Here we have 10 crystals that contain carbon, and we want the one whose mean nearest-neighbour distance is 2.24 Å, give or take 0.02 Å. The mean nearest-neighbour distance of each candidate gets calculated with SevenNet-0 in SevenNet 0.13.0, one after the other. The table gives the mean atomic mass for all the candidates, known beforehand.

| candidate | structure | mean atomic mass (u) |
|---|---|---|
| V2AsC | P6_3/mmc | 47.20 |
| GeSnCO | P3m1 | 54.84 |
| Sc3NiBC3 | Cm | 30.05 |
| Zr4HfP3C2 | R-3m | 66.03 |
| Si3Ge2C3 | P3m1 | 33.19 |
| Ti4CO | I4_1md | 36.58 |
| NbMoCN | C2 | 53.72 |
| Ge11C | Cm | 67.58 |
| Mn3Zn2Cr3C2 | P-4m2 | 47.56 |
| LaB2C2 | P4/mbm | 36.91 |

Here is what guides the choice: among crystals that contain carbon, a higher mean atomic mass mostly goes with a larger mean nearest-neighbour distance, going by earlier results. First up is Mn3Zn2Cr3C2, at 2.08 Å. This undershoots. The search turns to GeSnCO, whose mean atomic mass is higher at 54.84 u. The result is 2.12 Å. The result lies below the target. The next candidate therefore has a higher mean atomic mass, namely Zr4HfP3C2 at 66.03 u, and gives 2.47 Å. So this is where the search ends up after three runs. From the results so far and the rule we used to steer it, the crystal we want should have a mean atomic mass between 54.84 u and 66.03 u, with 2.24 Å as the goal. None of the candidates we haven't tried yet falls inside that range. The closest result was for GeSnCO, at 2.12 Å.